Problem: which of 12 crystals that contain germanium has a Debye temperature of 353 K, within 20 K? We calculate the Debye temperature one candidate at a time, with PET-MAD-S 1.6 in UPET 0.3.1. Before starting, we collect the mean nearest-neighbour distance of each candidate. These results come from earlier calculations and appear in the table below.

| candidate | mean nearest-neighbour distance (Å) |
|---|---|
| HfAuGe (I4/mmm) | 2.6918 |
| Zn4Si3GeN8 (P1) | 1.8208 |
| RuSiGe (P4/nmm) | 2.4207 |
| Cd2Ge2As3P (C2) | 2.4409 |
| Ge3N4 (P6_3/m) | 1.8320 |
| NbWSi2Ge2 (P4mm) | 2.6638 |
| Hf5GeN8 (R-3m) | 2.0800 |
| MgGeSbAs (P-4) | 2.5721 |
| Si7Ge3Sn2 (Cm) | 2.4229 |
| La2Au2GePb (P3m1) | 2.8986 |
| Si3Ge3N8 (Cc) | 1.7636 |
| W2MoSi5Ge (Cm) | 2.5827 |

For crystals that contain germanium, earlier results link the mean nearest-neighbour distance to the Debye temperature. A larger mean nearest-neighbour distance mostly comes with a lower Debye temperature. The search follows this trend.

1. Step 1: calculate W2MoSi5Ge. The result is 582 K.
2. The result exceeds the target. The next candidate should have a larger mean nearest-neighbour distance. We take HfAuGe, whose mean nearest-neighbour distance is 2.6918 Å, and obtain 233 K.
3. A straight line through the last two results puts the target at a mean nearest-neighbour distance of about 2.6543 Å. Of the remaining crystals, NbWSi2Ge2 comes nearest, with 2.6638 Å. It gives 540 K.

Step one is to fix the range. By the search rule and the results so far, the mean nearest-neighbour distance of the wanted crystal lies between 2.6638 Å and 2.6918 Å. Step two is to compare the untried candidates with this range. No candidate falls within it. The closest result stays with HfAuGe, at 233 K.